Screening crystals that contain gold by density of states near the Fermi level

Using AM05 in Elk 10.4.9, we calculate the density of states near the Fermi level of 11 crystals that contain gold one after another until one reaches 0.71 states/eV per atom within 0.03 states/eV per atom. The structures come from a prior relaxation with PBEsol.

Each candidate's mean atomic mass, known in advance, appears in the table below.

```
candidate,mean atomic mass (u)
HfAu (CsCl type),188
NiAu4 (Im-3m),169
AuPt3 (Cu3Au type),196
TiAu2 (I4/mmm),147
ScAu2 (I4/mmm),146
InAuO2 (R-3m),86
Fe3Au (Cu3Au type),91
Ag3Au (Cu3Au type),130
LuAu2 (I4/mmm),190
YAu2 (I4/mmm),161
Cu3Au (Cu3Au type),97
```

In earlier results for crystals that contain gold, the density of states near the Fermi level is mostly higher where the mean atomic mass is higher. This guides which candidate we examine next.

The search begins with HfAu, which yields 1.19 states/eV per atom.

Being above the target, this points to a crystal with a lower mean atomic mass, and Ag3Au, at 130 u, yields 0.31 states/eV per atom.

The straight line through the last two results meets the target at a mean atomic mass of about 156 u, so YAu2, with 161 u, comes next. It gives 0.36 states/eV per atom.

The value falls short of the target, and we choose NiAu4, whose mean atomic mass is higher at 169 u. It gives 0.69 states/eV per atom.

With this result, the search finds the crystal that matches the target of 0.71 states/eV per atom.